## Finding a crystal of the required minimum direct gap among crystals of space group Pmm2

Runs with r2SCAN in GPAW 26.7.0 are made on 10 crystals of space group Pmm2, one candidate at a time, to find one with a minimum direct gap of 0.62 eV to within 0.07 eV. The mean atomic mass of every candidate is already known and is listed below.

\begin{tabular}{lr}
\hline
candidate & mean atomic mass (u) \\
\hline
MgCdHg2Se4 & 106.7 \\
SrPbPBr & 101.4 \\
Ti2SnPb3O9 & 65.3 \\
CaSn2PbO6 & 58.1 \\
ScCuSeS & 54.9 \\
Al3InAsP3 & 45.5 \\
AlGa3Sb2As2 & 78.7 \\
SrCaAsI & 82.4 \\
MgCdHg2S4 & 83.3 \\
MgCdHg2Te4 & 131.0 \\
\hline
\end{tabular}

Earlier results for crystals of space group Pmm2 show that those with a higher mean atomic mass mostly have a smaller minimum direct gap, which guides the choice here.

Starting with SrCaAsI: 1.43 eV. That is too high, so a crystal with a higher mean atomic mass is next: MgCdHg2Se4, whose mean atomic mass is 106.7 u. It gives 0.64 eV. This crystal meets the target of 0.62 eV, so no further candidates need checking.